Matching a target volume per atom within crystals that contain phosphorus

Which of 13 crystals that contain phosphorus has a volume per atom of 12.63 Å³, within 0.80 Å³? The volume per atom is calculated for one candidate at a time with PET-OMat-S in UPET. Below, each candidate is listed with its mean atomic mass, which is known beforehand.

```
candidate          mean atomic mass (u)
Al3Ga2InAs5P (Cm)                 61.73
In4SbAsP2 (R3m)                   89.74
GaInP2 (I-42d)                    61.62
Rb6AsP (P-6m2)                    77.34
Sn3P2N2 (P2_1/m)                  63.73
Ga4Sb3P (P-43m)                   84.39
Si5P6O25 (R-3)                    20.17
SiP2C (P2_1)                      25.51
ZnGeP2 (I-42d)                    49.99
Ga4SbAs2P (Pm)                    72.68
In2CdSnP4 (I-42m)                 73.08
AlGa5P6 (Pm)                      46.79
BiPSe4 (Cm)                       92.64
```

For crystals that contain phosphorus, earlier results suggest that the volume per atom is mostly larger where the mean atomic mass is higher. The choice of candidates follows this trend.

1. The search starts with Al3Ga2InAs5P, whose volume per atom comes out as 24.06 Å³.
2. The result is above the target. The next candidate, SiP2C, has a lower mean atomic mass of 25.51 u and gives 14.53 Å³.
3. That is too high, so a crystal with a lower mean atomic mass comes next: Si5P6O25, whose mean atomic mass is 20.17 u. It gives 12.40 Å³.

With this result the target is met, and the search among the crystals is complete.